Candidates from 10 crystals of space group P-42m are calculated one by one with r2SCAN in the unnamed code until one has a Young's modulus of 54 GPa within 5 GPa. Earlier calculations give the following values of formation energy for the candidates.

| candidate | formation energy (eV/atom) |
|---|---|
| Al4SbAs2P | -0.527 |
| Zn2CdSb2P4 | 0.174 |
| Al2CdTe4 | -0.568 |
| LiCuS | -0.837 |
| ZnAl2Te4 | -0.572 |
| ScAlGa2N4 | -1.118 |
| Ga4SbAs2P | -0.376 |
| ScAlIn2N4 | -0.864 |
| FeCu3Se2S2 | -0.337 |
| Al2HgTe4 | -0.468 |

Previous results for crystals of space group P-42m link a higher formation energy mostly to a lower Young's modulus, and the choice is based on this.

1. For the first candidate, ScAlIn2N4, the Young's modulus is 165 GPa.
2. This is too high, so a crystal with a higher formation energy follows: Ga4SbAs2P (-0.376 eV/atom), which gives 112 GPa.
3. From the last two results, a straight line suggests a formation energy of about 0.158 eV/atom. Zn2CdSb2P4, with 0.174 eV/atom, is nearest among the rest and gives 23 GPa.
4. A lower formation energy should raise the result, so FeCu3Se2S2 (-0.337 eV/atom) is calculated next, giving 52 GPa.

This crystal matches the target of 54 GPa within tolerance and is the one sought, found after four runs.